### Matching a required electron mean free path at 300 K within a set of crystals of space group Cmmm

This search targets an electron mean free path at 300 K of 16.3 nm (within 0.5 nm) among 10 crystals of space group Cmmm. I calculate candidates one by one with PBEsol in the unnamed plane-wave code. The table gives the Fermi velocity of every candidate, as obtained in earlier calculations.

```
candidate  mean Fermi velocity (×10⁵ m/s)
Pt3Rh                               3.417
Nb3Ag                               4.492
TaW                                 6.618
WMo                                 7.769
VW                                  5.078
TiAl3                               4.463
NbW                                 7.688
Nb3Pd                               4.627
NbMo3                               7.164
AgMo3                               5.898
```

For crystals of space group Cmmm, earlier results indicate that the electron mean free path at 300 K is mostly longer where the Fermi velocity is higher. This guides my choice.

1. A first calculation for VW yields 9.3 nm.
2. The value lies below the target, so I select NbMo3, with a higher Fermi velocity of 7.164 ×10⁵ m/s. I find 16.5 nm.

This crystal is the one sought, as its value is close enough to 16.3 nm to meet the tolerance.